Which of 13 crystals of space group R32 that contain oxygen has a maximum zone-centre phonon frequency without LO shift of 797.50 cm⁻¹ within 8.00 cm⁻¹? To answer this, candidates were calculated one after another using SevenNet-0+D3(BJ) as implemented in SevenNet 0.13.0. The candidates and their known mean atomic mass are as follows.

<table>
<tr><th>candidate</th><th>mean atomic mass (u)</th></tr>
<tr><td>CsLiBi2O6</td><td>65.38</td></tr>
<tr><td>MgGeO3</td><td>28.99</td></tr>
<tr><td>RbLiBi2O6</td><td>60.64</td></tr>
<tr><td>CaZrAl2O6</td><td>28.13</td></tr>
<tr><td>ZrAl2PbO6</td><td>44.84</td></tr>
<tr><td>BaHfAl2O6</td><td>46.58</td></tr>
<tr><td>NaLiBi2O6</td><td>54.39</td></tr>
<tr><td>BaZrAl2O6</td><td>37.85</td></tr>
<tr><td>LaScAl2O6</td><td>33.38</td></tr>
<tr><td>LaAl2SbO6</td><td>41.06</td></tr>
<tr><td>BaTiAl2O6</td><td>33.52</td></tr>
<tr><td>LaAl2BiO6</td><td>49.78</td></tr>
<tr><td>SrTiAl2O6</td><td>28.54</td></tr>
</table>

The choice of the next candidate draws on earlier results for crystals of space group R32 that contain oxygen, in which a higher mean atomic mass was mostly accompanied by a lower maximum zone-centre phonon frequency without LO shift.

Starting with LaScAl2O6, the calculated maximum zone-centre phonon frequency without LO shift is 771.37 cm⁻¹. The value lies below the target. The next candidate, MgGeO3, has a lower mean atomic mass of 28.99 u and yields 719.13 cm⁻¹. That MgGeO3 lies further from the target than expected shows that the mean atomic mass is not all that matters. Being below the target, this result points to a lower mean atomic mass. CaZrAl2O6, with 28.13 u, was therefore calculated next and gives 795.01 cm⁻¹. This is the crystal sought, identified after three runs.